### Finding the strain along [1-100] under uniaxial stress that gives Ga5As2P3 (R3m) a chosen minimum direct gap

Our task is to find the strain along [1-100] under uniaxial stress for which the minimum direct gap of Ga5As2P3 (R3m) comes to 0.703 eV, allowing a deviation of 0.008 eV. The calculations are done with PBE in Quantum ESPRESSO. Keep in mind that the search is limited to the settings -4.5, -3, -1.5 and 0 %, because runs can only be carried out at these.

A first run at 0 % returns 0.791 eV.

With the starting setting at one extreme and its result too high, the remaining options all lay in one direction. Following that direction, −1.5 % was run next and gave 0.754 eV.

Drawing a straight line through the last two results, we expect the target near −3.6 %. We take the closest setting we can, −3 %, and get 0.701 eV.

This result meets the target within the tolerance, so we stopped the search at this point.

The next table gathers the runs from this section in the sequence in which they were done.

| strain (%) | minimum direct gap (eV) |
|---|---|
| 0 | 0.791 |
| −1.5 | 0.754 |
| −3 | 0.701 |